### The Debye temperature of crystals that contain oxygen and selection of a candidate with the target value

A crystal with a Debye temperature of 549 K, within 10 K, was searched for among 9 crystals that contain oxygen. To this end, the Debye temperature was computed with the chgnet package, using CHGNet 0.3.0, for one candidate at a time. Values of the volume per atom are available from earlier calculations for all candidates and are collected in the following table.

```json
[
  {"candidate": "GeO2 (rutile)", "volume per atom (Å³)": 9.74},
  {"candidate": "MgVO3 (cubic perovskite)", "volume per atom (Å³)": 10.97},
  {"candidate": "Fe3TeO6 (R3)", "volume per atom (Å³)": 11.77},
  {"candidate": "Mn2InBiO6 (R3)", "volume per atom (Å³)": 12.60},
  {"candidate": "MgCdO2 (P4/mmm)", "volume per atom (Å³)": 11.99},
  {"candidate": "ZrHfNbMoO8 (P2)", "volume per atom (Å³)": 14.21},
  {"candidate": "Sr3HfNb2O9 (P4/mmm)", "volume per atom (Å³)": 13.90},
  {"candidate": "TiVO4 (Pmmm)", "volume per atom (Å³)": 10.52},
  {"candidate": "CsYWMoO8 (P3m1)", "volume per atom (Å³)": 22.85}
]
```

Earlier results for crystals that contain oxygen show that those with a larger volume per atom mostly have a lower Debye temperature. This trend was used to guide the choice of candidates.

1. Initially, Sr3HfNb2O9 was calculated, and its Debye temperature was found to be 408 K.
2. A crystal with a smaller volume per atom was required, since the result was too low. For TiVO4, with 10.52 Å³, the calculation yielded 550 K.

Since this result lies within the tolerance, the search was concluded with this crystal.